The aim here is a mean nearest-neighbour distance of 2.5001 Å for HfNbS4 (single layer), accurate to 0.0010 Å, and the setting to vary is the biaxial strain in its plane. All runs use PBE in GPAW 26.7.0. The calculations are limited to a fixed set of settings, namely -2, -1, 0, +1 and +2 %, and no values in between are available.

We begin at 0 % and obtain 2.5027 Å. The value so far is too high. Since stretching a crystal usually moves its atoms apart, the next setting should lie on the side this indicates, and so we take -2 %, which gives 2.4895 Å. The runs at -2 % and 0 % fall on either side of the target. So -1 % is next, and it yields 2.4960 Å. No setting delivers a result within the tolerance. The target of 2.5001 Å is bracketed by the adjacent settings -1 % and 0 %, but neither one is close enough. We therefore report 0 %, with 2.5027 Å, as the nearest, and note that a linear estimate puts the target at about -0.4 %.